Among 11 crystals of space group I-4 that contain tellurium, we look for one with an effective electron mass of 0.14 mₑ, within 0.02 mₑ. Each candidate is calculated in turn with PBE in GPAW.

The candidates and their minimum direct gaps, as found in earlier calculations, are these:

```
candidate   minimum direct gap (eV)
Ga2CdTe4                       1.06
MgHfCu2Te4                     1.32
Li2AlGaTe4                     1.94
AlGaAg2Te4                     0.58
ZnGa2Te4                       1.04
AlInCdTe4                      1.27
Zn4TeSe2S                      1.16
Ga2HgTe4                       0.71
Li2CdSiTe4                     1.73
AlGaCu2Te4                     0.53
ScAlCdTe4                      1.52
```

Earlier results for crystals of space group I-4 that contain tellurium show that those with a larger minimum direct gap mostly have a larger effective electron mass. This guides the choice among the candidates. First comes ScAlCdTe4, whose effective electron mass is 0.44 mₑ. The result is above the target. We turn to Ga2CdTe4, whose minimum direct gap is smaller at 1.06 eV, and obtain 0.11 mₑ. The last two results, joined by a straight line, reach the target at a minimum direct gap of about 1.10 eV. Next comes Zn4TeSe2S, the closest left at 1.16 eV, which gives 0.10 mₑ. For Zn4TeSe2S the value went the wrong way, although the rule of thumb suggested otherwise. The minimum direct gap alone does not decide the outcome. To raise the result, we choose AlInCdTe4, whose minimum direct gap of 1.27 eV is larger. The calculation gives 0.14 mₑ. That settles the search: this crystal is the one wanted.